The minimum direct gap across crystals that contain indium and the search for a target value

Among 9 crystals that contain indium, we look for a minimum direct gap of 1.3 eV, allowing a tolerance of 0.1 eV. The minimum direct gap is computed with MS2 in GPAW, one candidate at a time. The crystal structures had been relaxed with PBEsol before these calculations. The table below lists the known mean atomic mass of every candidate.

| candidate | structure | mean atomic mass (u) |
|---|---|---|
| AlIn3As4 | P3m1 | 83.89 |
| AlIn3N4 | P3m1 | 53.43 |
| ScInN2 | Pm | 46.95 |
| LuGa2InO6 | P-3m1 | 52.52 |
| AlIn3Sb4 | P3m1 | 107.31 |
| In3SbP2 | I-4m2 | 88.03 |
| AlIn3P4 | P3m1 | 61.92 |
| NbInO4 | Cmmm | 45.29 |
| CuInS2 | R-3m | 60.62 |

For crystals that contain indium, earlier results indicate that the minimum direct gap is mostly smaller when the mean atomic mass is higher. The search makes use of this.

The search begins with NbInO4. Its minimum direct gap is 2.4 eV. Because this is too high, the search moves to AlIn3As4, a crystal with a higher mean atomic mass of 83.89 u. Its result is 0.5 eV. The last two results define a straight line that reaches the target at a mean atomic mass of about 67.64 u. The nearest candidate still available is AlIn3P4, with 61.92 u, and its result is 1.6 eV. The search ends here without a match for the target of 1.3 eV. The results obtained so far, read alongside the guiding rule, indicate that the wanted crystal should have a mean atomic mass between 61.92 u and 83.89 u. No candidate that remains untried has a mean atomic mass in this interval. Of the crystals computed, AlIn3P4 came closest, with a value of 1.6 eV.